We search 8 crystals that contain aluminium for one with a formation energy of -1.66 eV/atom, within 0.08 eV/atom, computing candidates one by one with PBE in Quantum ESPRESSO.

Below, each candidate is listed with its volume per atom from earlier calculations.

\begin{tabular}{lrr}
\hline
candidate & structure & volume per atom (Å³) \\
\hline
La3AlB & Pm-3m & 29.696 \\
AlNi2Sb & P4mm & 15.006 \\
Ca2TaAlO6 & P4/mmm & 11.779 \\
Al4W & I4/m & 15.415 \\
AlGaIn2O4 & P-31m & 12.670 \\
NbAlPb2O6 & I4mm & 12.400 \\
Ti7Al4Ru3 & P4mm & 15.682 \\
Zr2Al3Ga3 & P-4m2 & 17.355 \\
\hline
\end{tabular}

Earlier results for crystals that contain aluminium show that those with a larger volume per atom mostly have a higher formation energy. This guides the choice of candidates.

The first candidate is Al4W, with a formation energy of -0.11 eV/atom. Above target, so we choose a smaller volume per atom. Ca2TaAlO6 (11.779 Å³) gives -2.98 eV/atom. A linear estimate based on the last two results gives a volume per atom of about 13.451 Å³. Of the remaining crystals, AlGaIn2O4 is closest at 12.670 Å³, and its result is -1.75 eV/atom. The value lies below the target. Next is AlNi2Sb, whose volume per atom of 15.006 Å³ is larger, and it gives -0.21 eV/atom. A volume per atom between 12.670 Å³ and 15.006 Å³ is what the results so far and the search rule ask for. None of the untried candidates has one, so the search closes without a hit. The nearest value was -1.75 eV/atom, for AlGaIn2O4.